The aim is to identify, among 13 crystals of three elements, a crystal whose minimum direct gap is 4.365 eV within 0.100 eV. Calculations with PBE+U in GPAW 26.7.0 are performed on one candidate at a time. The crystal structures used in these calculations had previously been relaxed with PBE.

The candidates and their known values of the mean atomic mass are presented in the following table.

\begin{tabular}{lrr}
\hline
candidate & structure & mean atomic mass (u) \\
\hline
TaAgO3 & Cmcm & 67.4 \\
Zn2As2O7 & C2/m & 35.7 \\
MgGeO2 & P3m1 & 32.2 \\
Be3CdO4 & Amm2 & 25.4 \\
CrFeO3 & R32 & 31.2 \\
LiTaO3 & Cmcm & 47.2 \\
ZnBe3O4 & Amm2 & 19.6 \\
TaCuO3 & Cmcm & 58.5 \\
InCuO2 & P6\_3/mmc & 52.6 \\
Li3VO4 & Pmn2\_1 & 17.0 \\
BiVO4 & Cmmm & 54.0 \\
Cd2As2O7 & C2/m & 44.2 \\
MgCd5O6 & Cm & 56.9 \\
\hline
\end{tabular}

Prior results for crystals of three elements suggest that the minimum direct gap is mostly smaller where the mean atomic mass is higher, and the search makes use of this relation.

Starting with ZnBe3O4, the calculated minimum direct gap amounts to 3.562 eV. This result is too low, so a crystal with a lower mean atomic mass is taken next: Li3VO4, whose mean atomic mass is 17.0 u. It gives 4.336 eV. With this value the search is complete, as this crystal meets the requirement.